What pressure gives ZrTiSi2 (Pmmm) the lattice parameter c we are after

The question is simple: for which pressure does the lattice parameter c of ZrTiSi2 (Pmmm) come to 4.1548 Å, within a margin of 0.0100 Å? Calculations with PBEsol in VASP 6.6.1 supply the answer. The choice is limited, as the calculations can be carried out only at 0, 4, 8, 12 and 16 GPa.

The first run, at 16 GPa, gives 4.1102 Å. At this point the value is too low. It is well established that pressure usually shortens the lattice parameters, so 8 GPa is the sensible next step. It gives 4.2071 Å. A linear estimate from the last two runs points to roughly 12.3 GPa, so the next run is at 12 GPa, the nearest available, giving 4.1555 Å. Close enough to the target of 4.1548 Å, that result ends the search.